Calculations with PBEsol in VASP are made for one candidate at a time to find which of 14 crystals that contain indium has a minimum direct gap of 3.01 eV to within 0.09 eV. Values of mean atomic mass, available for all candidates, are given in the following table.

```
candidate,structure,mean atomic mass (u)
VIn2PO8,Amm2,36.63
Ga2InP3,C222,57.86
LaInO3,P3m1,60.35
InB5As6,Cm,51.53
Al2GaIn2As5,Cm,72.79
Y2InN3,I4/mmm,55.78
Al2InAs3,Imm2,65.59
Y4AlGaIn4N10,Pm,52.58
In2S3,Imm2,65.16
Cs2AlInH6,Fm-3m,41.37
InPO4,Pnma,34.96
Li2GaInO4,P2/m,32.80
InCl,Cmcm,75.13
Sc2InBN4,P2/m,33.95
```

Guiding rule, from earlier results for crystals that contain indium: the mean atomic mass and the minimum direct gap mostly move in opposite directions, so a higher mean atomic mass points to a smaller minimum direct gap. First candidate: InCl. Calculated minimum direct gap: 1.04 eV. Too low. Moving to a lower mean atomic mass, VIn2PO8 (36.63 u) is calculated and yields 2.96 eV. This crystal meets the target, and no further candidates need to be checked.